The task is to find, among 13 crystals of space group P-42m, one with a mean nearest-neighbour distance of 2.37 Å within 0.03 Å. Candidates are calculated one by one with LDA in CP2K 2026.2. The mean atomic mass of each candidate is already known:

```
candidate	mean atomic mass (u)
Mg4Te2SeS	58
AlGaB2N4	22
Ga5CuSe8	75
AlGaIn2As4	78
TiSi2SnS8	40
CaCdHg6S8	101
ZnAl2Te4	90
Cd4Te2SeS	102
CaZn6CdS8	50
ScAl2GaN4	28
Al4Bi2SbAs	90
Zn5CdP4	56
Al2GaAsN4	32
```

For crystals of space group P-42m, earlier results link a higher mean atomic mass to a larger mean nearest-neighbour distance in most cases. The choice of the next candidate follows this trend.

1. The calculation for Al4Bi2SbAs comes first and yields 2.57 Å.
2. The result is too high. A crystal with a lower mean atomic mass follows, Ga5CuSe8 at 75 u, and gives 2.39 Å.

Its result meets the target of 2.37 Å within the tolerance, and the search among the crystals ends.